Finding the biaxial strain in the (001) plane that gives AlTlNi6N2 (P4/mmm) the density we want

Which biaxial strain in the (001) plane gives AlTlNi6N2 (P4/mmm) a density of 8.720 g/cm³, to within 0.010 g/cm³? We find out by calculating with MACE-MPA-0 in MACE 0.3.16. The runs are limited to 0, +0.75, +1.5 and +2.25 %, and nothing in between.

We begin with +0.75 %, which gives 8.855 g/cm³. Right now we are too high. Here the physics helps: stretching a crystal usually lowers its density. That points us to +2.25 %, which gives 8.723 g/cm³. We are within the tolerance now, so we can stop. In total it takes two runs.